### Determination of the biaxial strain in the (001) plane that gives MgO (rock salt) a prescribed density

The question considered here is at which biaxial strain in the (001) plane the density of MgO (rock salt) reaches 3.590 g/cm³, to within 0.008 g/cm³. It is answered by calculations with r2SCAN in VASP. The available settings are restricted to -1.6, -0.8, 0, +0.8 and +1.6 %, and no intermediate values can be computed.

The first run, at 0 %, gives 3.627 g/cm³. At this stage the result is too high. It is known that stretching a crystal usually lowers its density, and the search therefore moves to +1.6 %, where the value is 3.546 g/cm³.

On a linear estimate from the preceding two runs, the target should be met near +0.73 %. The next run is at +0.8 %, the nearest setting available, and gives 3.586 g/cm³. This value lies within the tolerance, so no further runs are needed.